# LaZn2 (P6/mmm): change in volume per atom controlled by pressure

A series of PBEsol calculations with the unnamed plane-wave code was used to identify the pressure at which the change in volume per atom of LaZn2 (P6/mmm) comes to −3.135 %, within 0.200 %. Calculations are available only at the following settings: 1, 2, 3 and 4 GPa.

The search started at 1 GPa with a result of −1.701 %. A value above the target at the limiting setting restricted the search to the settings on the opposite side. Accordingly, 3 GPa was chosen for the second run, and it gave −4.705 %. A linear estimate from the last two results places the target near 2.0 GPa. At the closest available setting, 2 GPa, we obtain −3.238 %. The tolerance is thus satisfied, and the search terminates after three runs.